We look among 14 crystals of space group Cmmm that contain silicon for one with a longitudinal speed of sound of 7.97 km/s, to within 0.20 km/s. Each candidate is calculated separately with MACE-MPA-0 in MACE.

We already have the mean atomic mass for all candidates, as listed here.

| candidate | mean atomic mass (u) |
|---|---|
| TaW3Si8 | 79.76 |
| ZrHfNi4Si4 | 61.68 |
| SiGe2SnO8 | 35.00 |
| ZrSi3O8 | 25.29 |
| TiWSi4 | 57.34 |
| SiGeSn2O8 | 38.84 |
| NbW3Si8 | 72.43 |
| Ni3PdSi8 | 42.26 |
| ZrHfCo4Si4 | 61.78 |
| ZrTiNi4Si4 | 48.62 |
| Hf3TiSi4 | 86.96 |
| Mn3Co2NiSi6 | 42.49 |
| TiSiO4 | 23.32 |
| W3MoSi8 | 72.68 |

In earlier results for crystals of space group Cmmm that contain silicon, candidates with a higher mean atomic mass mostly showed a lower longitudinal speed of sound. That trend guides the selection here.

The first candidate is Hf3TiSi4, and its longitudinal speed of sound comes out at 4.68 km/s.

That is below the target, so the next candidate should have a lower mean atomic mass: Ni3PdSi8, whose mean atomic mass is 42.26 u. It gives 6.24 km/s.

Too low. We move to a crystal with a lower mean atomic mass, namely TiSiO4 (23.32 u), which gives 10.41 km/s.

The last two results, joined by a straight line, indicate a mean atomic mass of about 34.40 u. The next candidate is therefore SiGe2SnO8, whose mean atomic mass of 35.00 u is closest, and the calculation gives 8.11 km/s.

This is close enough to the target, and the search among the candidates ends here after four runs.